The aim was to find which of 12 crystals of three elements had a bulk modulus of 166 GPa, within 5 GPa. The bulk modulus was calculated for one candidate at a time with rigid-ion Morse in LAMMPS. Earlier calculations had already given the volume per atom for every candidate, as shown in the following table.

| candidate | structure | volume per atom (Å³) |
|---|---|---|
| ScAl3O6 | R32 | 9.281 |
| BaSnO3 | cubic perovskite | 14.041 |
| ZnNi3O4 | Pm-3m | 9.159 |
| Zr3SnO8 | R-3 | 11.520 |
| ScAl3O6 | R-3 | 9.241 |
| SnSiO4 | P6_3mc | 22.530 |
| Ca2MgO3 | P-3m1 | 12.235 |
| Mg5Zn2O7 | R-3m | 9.389 |
| MgNi2O3 | P-3m1 | 9.301 |
| MgZr2O5 | Cmcm | 13.813 |
| Co2Ni3O5 | R-3m | 9.328 |
| SrTiO3 | P4/mbm | 12.072 |

Candidates were chosen using a trend seen in earlier results for crystals of three elements, where a larger volume per atom mostly came with a lower bulk modulus. The search began with SnSiO4, whose bulk modulus came out as 98 GPa. Since the value was too low, BaSnO3 was calculated next, as its volume per atom of 14.041 Å³ was smaller. The result was 154 GPa. A linear estimate from the last two results placed the target near a volume per atom of 12.222 Å³. The closest remaining candidate was Ca2MgO3, at 12.235 Å³, which gave 130 GPa. The result for Ca2MgO3 moved away from the target, against the rule of thumb, so the volume per atom was not all that mattered. The search continued. To raise the value, a smaller volume per atom was needed. Mg5Zn2O7, with a volume per atom of 9.389 Å³, came next and gave 174 GPa. The result was above the target, and the next candidate was chosen with a larger volume per atom. This was Zr3SnO8 (11.520 Å³), which gave 270 GPa. Against expectation from the volume per atom, the result for Zr3SnO8 moved away from the target. The search continued with other candidates. To bring the value down, a larger volume per atom was needed. SrTiO3, with a volume per atom of 12.072 Å³, came next and gave 169 GPa. The value was within the tolerance, so this crystal was taken as the result of the search.